Here we go through 11 crystals that contain hafnium, calculating the band gap of one at a time with TPSS in VASP, until one reaches 2.442 eV within 0.200 eV. Structure relaxation had been done separately, with PBE. Below, each candidate is shown with its mean atomic mass, which is known beforehand.

```
candidate         mean atomic mass (u)
HfTiO4 (P2/c)                     48.4
HfAl2PbO6 (R32)                   53.6
Hf5GeN8 (I-4)                     76.9
HfSiO4 (F-43m)                    45.1
ZrHf2TiS8 (C222)                  62.7
HfVN2 (P-6m2)                     64.4
Hf3W3BiSb (R3)                   177.2
HfNbSi2Ge2 (C2)                   78.8
HfTiO4 (Pmma)                     48.4
HfV2IrO8 (C2/m)                   50.0
KHf2FeO6 (Amm2)                   54.8
```

For crystals that contain hafnium, earlier results suggest that as the mean atomic mass rises, the band gap tends to fall. That helps in choosing which candidate to try.

The search begins with Hf3W3BiSb. Its calculated band gap is 0.000 eV. We need a higher value, so we choose HfNbSi2Ge2 with its lower mean atomic mass of 78.8 u. It gives 0.000 eV. Too low, so we pick a lower mean atomic mass. For HfTiO4 (P2/c), with 48.4 u, we get 2.909 eV. Linear estimation from the last two results points to a mean atomic mass of about 53.3 u. Next is HfAl2PbO6, closest at 53.6 u, giving 2.478 eV. So this is the crystal that matches the target of 2.442 eV, and the search ends.